# Strain along [0001] under uniaxial stress needed for the target lattice thermal conductivity at 300 K of ZnBeS2 (P3m1)

This report tracks a search for the strain along [0001] under uniaxial stress that brings the lattice thermal conductivity at 300 K of ZnBeS2 (P3m1) to 28.3 W/(m K) within 0.2 W/(m K), using PBEsol in VASP 6.6.1. Only the settings 0, +1, +2 and +3 % are available for runs.

The first result, at 0 %, is 31.6 W/(m K). Since the first run, at an extreme setting, came out too high, settings on only one side are left. Next: +1 %, giving 31.0 W/(m K). The change went the right way but not far enough. Moving on to +2 % gives 29.8 W/(m K). A linear estimate from the last two runs puts the target near +3.3 %. We run at +3 %, the closest available setting, and get 28.3 W/(m K). The result meets the target of 28.3 W/(m K) within tolerance, and the search is complete.